A search by effective hole mass among crystals that contain zinc

This search goes through 8 crystals that contain zinc to find an effective hole mass of 1.059 mₑ, within 0.060 mₑ. We calculate the effective hole mass with LDA in VASP 6.6.1 for one crystal at a time. Before these calculations, the crystal structures were relaxed with PBEsol.

Earlier calculations provide the following values of the band gap for the candidates.

<table>
<tr><th>candidate</th><th>band gap (eV)</th></tr>
<tr><td>MgZn3Hg2S6 (Cm)</td><td>0.81</td></tr>
<tr><td>Zn3AlGaN4 (Cc)</td><td>0.94</td></tr>
<tr><td>Ta2ZnO6 (P4_2/mnm)</td><td>2.72</td></tr>
<tr><td>Zn3HgSe4 (Cm)</td><td>0.36</td></tr>
<tr><td>Zn3GaBN4 (Cc)</td><td>0.78</td></tr>
<tr><td>CaZnW2O8 (P2)</td><td>3.16</td></tr>
<tr><td>Zn6AlGa2BN8 (P1)</td><td>0.88</td></tr>
<tr><td>Mg2ZnHgTe4 (Cm)</td><td>0.82</td></tr>
</table>

Earlier results for crystals that contain zinc guide the search. In these crystals, the effective hole mass is mostly larger when the band gap is larger.

The first candidate, CaZnW2O8, gives 2.518 mₑ. Since the value is too high, we choose Zn3AlGaN4, with a smaller band gap of 0.94 eV. The calculation gives 1.051 mₑ. That matches the target of 1.059 mₑ, and the search stops after two runs.